Crystals that contain iridium screened for a target formation energy

Among 11 crystals that contain iridium, one with a formation energy of −0.719 eV/atom to within 0.050 eV/atom was sought. Candidates were calculated one at a time with revTPSS in VASP 6.6.1.

Already available for all candidates is the mean atomic mass, as listed here.

```
candidate       structure  mean atomic mass (u)
LaIr3Si2           P6/mmm                128.62
AlGaIr2            P4/mmm                120.29
AgIrW2               Pmm2                166.94
LaIr5              P6/mmm                183.34
PtIrSi       half-Heusler                138.46
Al2RhIr            P4/mmm                 87.27
Pt2Ir2SiGe3            Pm                127.57
PtIr                 R-3m                193.65
PtIrW2               Pmm2                188.75
PtIr                 Cmmm                193.65
PtIr            CsCl type                193.65
```

Since, for crystals that contain iridium, a higher mean atomic mass has mostly been found together with a higher formation energy, this trend served as a guide for the choice.

The first candidate is PtIr (Cmmm), with a calculated formation energy of 0.231 eV/atom. Too high. A crystal with a lower mean atomic mass is chosen, AlGaIr2 (120.29 u), and gives −0.706 eV/atom. The search thus ends with this crystal, which meets the target within the tolerance.